Calculations with PBE in VASP 6.6.1, done for one candidate at a time, are used to find which of 9 films with (110) faces has a density of states near the Fermi level of 0.953 states/eV per atom, within 0.040 states/eV per atom.

Known values of mean nearest-neighbour distance, from earlier calculations, are collected in the table below for all candidates.

\begin{tabular}{lrrr}
\hline
candidate & crystal structure & film & mean nearest-neighbour distance (Å) \\
\hline
Ga2Ni3Sb2(110) & C2/m & 3.6 Å & 2.3685 \\
Ca2Li(110) & – & 7 Å, Ca at the surface & 2.9770 \\
YZr2Cu3(110) & – & 7 Å, Zr at the surface & 2.8276 \\
Mo(110) & – & 9 Å, Mo at the surface & 2.6641 \\
ZrN(110) & rock salt & 13.0 Å & 2.2299 \\
ZnCuSn(110) & Fmmm & 6.8 Å & 2.5843 \\
ZrInCN(110) & P4/mmm & 7.0 Å & 2.2459 \\
Ni3Sn4(110) & C2/m & 7.8 Å & 2.5582 \\
TiAlAgRu(110) & F-43m & 6.6 Å & 2.6276 \\
\hline
\end{tabular}

In earlier results for films with (110) faces, those with a larger mean nearest-neighbour distance were mostly the ones with a higher density of states near the Fermi level. This is used to pick the next candidate.

1. A first calculation, for ZrInCN(110), yields a density of states near the Fermi level of 0.294 states/eV per atom.
2. Since the result is too low, the next candidate has a larger mean nearest-neighbour distance. TiAlAgRu(110), with 2.6276 Å, gives 0.760 states/eV per atom.
3. According to a straight line through the last two results, the target corresponds to a mean nearest-neighbour distance near 2.7857 Å. YZr2Cu3(110), whose mean nearest-neighbour distance of 2.8276 Å is closest among those left, yields 1.263 states/eV per atom.
4. From a linear estimate through the last two results, the target lies near a mean nearest-neighbour distance of 2.7043 Å. The closest remaining candidate is Mo(110), at 2.6641 Å, which gives 0.971 states/eV per atom.

That is close enough to 0.953 states/eV per atom, so the search stops after four runs.